We want to find the share of Sc replaced by Y at which the volume per atom of ScN (rock salt) reaches 12.1 Å³, within 0.2 Å³. We answer this with calculations using PET-OMAD-S in UPET. Only the following settings are possible for the runs: 0, 25, 50, 75 and 100 %.

We start at 75 %. The result is 13.6 Å³.

This is above the target. We cannot yet tell which way to move. A second run at 50 % gives 12.8 Å³.

A straight line through the last two runs reaches the target at about 28 %. The nearest setting we can use is 25 %. It gives 12.0 Å³.

That is close enough to the target of 12.1 Å³. The search stops here.

The table below lists all runs in the order they were made.

| share replaced (%) | volume per atom (Å³) |
|---|---|
| 75 | 13.6 |
| 50 | 12.8 |
| 25 | 12.0 |